Screening crystals of space group P4/mmm by longitudinal speed of sound

We calculate the longitudinal speed of sound of 11 crystals of space group P4/mmm one by one with PET-OMat-S in UPET until one reaches 6.301 km/s within 0.100 km/s. The table below lists the mean atomic mass of each candidate, which is already known.

| candidate | mean atomic mass (u) |
|---|---|
| SrCaO2 | 39.9 |
| LaVSO2 | 50.8 |
| Co5Ni2Pt3 | 99.7 |
| TiMoCN | 42.5 |
| Zr2HfTiN4 | 58.1 |
| Fe5Co2PdPt2 | 89.4 |
| Mn5Co4Pd | 61.7 |
| Cs2ZnPbBr6 | 101.8 |
| NiIr3 | 158.8 |
| Al3NiAg2 | 59.2 |
| Fe3Ni2Pt | 80.0 |

The search relies on earlier results for crystals of space group P4/mmm, in which a higher mean atomic mass mostly comes with a lower longitudinal speed of sound. The first candidate is Mn5Co4Pd, and its longitudinal speed of sound comes out at 5.943 km/s. The last value lies below the target, so the next candidate needs a lower mean atomic mass. We choose LaVSO2 (50.8 u), which gives 6.004 km/s. The result is too low, so we move to a crystal with a lower mean atomic mass: TiMoCN, with 42.5 u. It gives 8.004 km/s. This report ends the search with no match. The results and the search rule narrow the mean atomic mass of the wanted crystal to a range from 42.5 u to 50.8 u. The candidates we have not yet tried all lie outside that range. Of the results we have, LaVSO2's 6.004 km/s comes closest.